The question is at what share of Se replaced by As the lattice parameter c of Cu2Se (Cmcm) reaches 7.26 Å, to within 0.01 Å. It is answered by calculations with PBE in the unnamed plane-wave code. Only 0, 6.25, 12.5 and 25 % are on offer as run settings.

At 25 % the calculation returns 7.31 Å.

As the opening run used the end-most setting and the result was too high, the search can only go one way from here. 6.25 % gave 7.26 Å. This meets the target of 7.26 Å to within the tolerance, and the search ends.